**Searching crystals of space group R3m for a wanted minimum optical phonon frequency**

Among 13 crystals of space group R3m, we want one whose minimum optical phonon frequency is 173.57 cm⁻¹, within 6.00 cm⁻¹. The minimum optical phonon frequency comes from LDA calculations in CP2K 2026.2, one crystal at a time.

For each candidate, the volume per atom is known from earlier work. Here are the values.

```
candidate   volume per atom (Å³)
ScBiTe2S                  26.962
YBiSe2S                   25.812
Al2TeSe                   26.899
GaAlP2                    20.091
ScAsTe2Se                 25.242
Si6GeSn                   21.246
GaBAsP                    16.417
BN                         8.709
Hg2AsI                    32.316
GaInGe2Te5                27.034
ScInGeTe4                 28.188
MoSe2                     19.651
AgBiPI                    25.381
```

Which candidate comes next? For crystals of space group R3m, earlier results help. A larger volume per atom there mostly means a lower minimum optical phonon frequency.

Candidate 1 is ScInGeTe4. We get a minimum optical phonon frequency of 21.76 cm⁻¹. This is too low. So we pick a crystal with a smaller volume per atom: ScAsTe2Se, with 25.242 Å³. It gives 51.33 cm⁻¹. The result is too low, so we go to a smaller volume per atom. The next candidate is Si6GeSn (volume per atom 21.246 Å³). We get 88.71 cm⁻¹. The result is too low. Next comes a crystal with a smaller volume per atom. We take MoSe2 (19.651 Å³) and get 172.53 cm⁻¹. This value is close enough to 173.57 cm⁻¹. We have found our crystal.